Calculations with PBEsol, performed in GPAW 26.7.0, are used to determine the strain along [001] under uniaxial stress at which LiZr2Hf (Pmm2) attains a uniaxial stress of 0.774 GPa, within 0.080 GPa. The setting can take only the values -1.5, -0.75, +0.75 and +1.5 %, and no others are available for calculation.

The search begins at -0.75 %, where the result is -0.410 GPa. At this stage the result was too low. It is known that more stretching needs more tensile stress. Accordingly, the search moved to +0.75 %, where the calculated value was 0.381 GPa. A linear estimate from the last two runs places the target near +1.50 %. The closest available setting is +1.5 %, which gives 0.747 GPa. As this is within the tolerance of the target value, no further runs were made. The search required three runs.

The runs described above are listed in the following table in the order in which they were carried out.

```
strain (%)  uniaxial stress (GPa)
-0.75                      -0.410
0.75                        0.381
1.5                         0.747
```